**Finding the biaxial strain in the (001) plane that gives Ba2TiSnO6 (P4/mmm) its wanted density**

This search asks at which biaxial strain in the (001) plane Ba2TiSnO6 (P4/mmm) reaches a density of 6.527 g/cm³, within 0.009 g/cm³. LAMMPS with rigid-ion Morse supplies the values. Only the settings 0, +0.8, +1.6 and +2.4 % are available for a run, and the search stays within them.

The first run, at 0 %, gives 6.650 g/cm³.

So far the value is too high. We know that stretching a crystal usually lowers its density. This points to +0.8 % as the next setting, and it yields 6.592 g/cm³.

Drawing a straight line through the last two results, we expect the target at about +1.70 %. The closest setting we can use is +1.6 %, which yields 6.533 g/cm³.

This meets the target of 6.527 g/cm³ within the tolerance, after three runs in total.